Calculations with WC in GPAW 26.7.0 are used to find out at which biaxial strain in the (001) plane the strain normal to the plane of Ti3Sn (Cu3Au type) equals 1.6 %, to within 0.3 %. Runs are available only at the following settings: -1.6, -0.8, +0.8 and +1.6 %.

A first run is made at +1.6 %. It gives -2.9 %.

The current result is too low. Since a crystal that is stretched in a plane usually gets thinner across it, the next setting is chosen on the side that corrects this, which is +0.8 %. It gives -1.5 %.

A straight line through the last two runs reaches the target at about -0.97 %. The nearest available setting is -0.8 %, which gives 1.4 %.

With this result inside the tolerance, the workflow stops, having used three runs in total.